### Control of the volume per atom of ZnCdSn2O4 (Imm2) by the pressure

The volume per atom of ZnCdSn2O4 (Imm2) should reach 15.60 Å³, within 0.10 Å³. The pressure needed for this is found from rev-vdW-DF2 calculations in VASP 6.6.1. Calculations are available only at the following settings: 0, 1.5, 3 and 6 GPa.

At 0 GPa, the first run yields 17.10 Å³.

It is known that pressure lowers the volume per atom. As the value is too high, the search moves to 3 GPa and obtains 15.60 Å³. The target of 15.60 Å³ is thus met within the tolerance, and the search stops here.